This search determines the strain along [100] under uniaxial stress that brings the uniaxial stress of ZrHfTi2O8 (Cmm2) to 2.01 GPa, within 0.40 GPa. Calculations use r2SCAN and are performed in the unnamed code. Runs are available only at the following settings: -1, -0.5, +0.5 and +1 %.

The initial calculation at -0.5 % yields -2.03 GPa.

The current result is too low. It is known that more stretching needs more tensile stress. Accordingly, +0.5 % is chosen next. Result: 1.98 GPa.

The tolerance is met. No further runs are made.